This study seeks the biaxial strain in the (10-10) plane that brings the minimum direct gap of YGa2InO6 (R3) to 2.10 eV, within 0.02 eV, by means of PBEsol calculations with GPAW 26.7.0. All calculations were performed on structures previously relaxed at the PBE level. Runs could be performed exclusively at 0, +1, +2 and +3 %, and no intermediate settings were considered.

An initial calculation at +3 % yields 1.98 eV. A result that is too low at the outermost setting leaves only one direction open. The subsequent run therefore used +2 %, for which the value was 2.10 eV. With this result inside the tolerance, the search is complete after two runs in total.